Screening of sheets that contain lead for a chosen ionisation energy

Using Quantum ESPRESSO 7.5 with rev-vdW-DF2, the ionisation energy was computed candidate by candidate to find which of 10 sheets that contain lead comes to 5.818 eV within 0.090 eV.

For reference, the table below lists the band gap of all candidates, taken from earlier calculations.

```
candidate                  form  band gap (eV)
SnPbO2             single layer            2.4
PbSb2Te4               2 layers            0.4
PbPTe3             single layer            1.0
GePbPBr            single layer            0.8
PbI2                   4 layers            2.3
PbC2O4                 2 layers            2.9
PbBr2      parallel, Br over Pb            2.6
PbSeO3             single layer            3.6
PbBrF                  2 layers            2.7
GePbO2                 2 layers            2.0
```

For sheets that contain lead, earlier results indicate that the ionisation energy is mostly higher where the band gap is larger. This relation was used to choose candidates. To begin, PbPTe3 is taken, giving an ionisation energy of 5.313 eV. Since the value falls short, a candidate with a larger band gap comes next. That is GePbO2 (2.0 eV), which gives 4.738 eV. This step, to GePbO2, took the result away from the target despite the rule of thumb, and the band gap is therefore not all that matters. Since the value is below the target, the next choice is PbSeO3, whose band gap is larger at 3.6 eV. The result is 6.171 eV. From a straight line through the two most recent results, the target corresponds to a band gap of roughly 3.2 eV. The nearest remaining candidate, PbC2O4 (2.9 eV), gives 5.879 eV. The search thus ends with this crystal, which meets the target within the tolerance.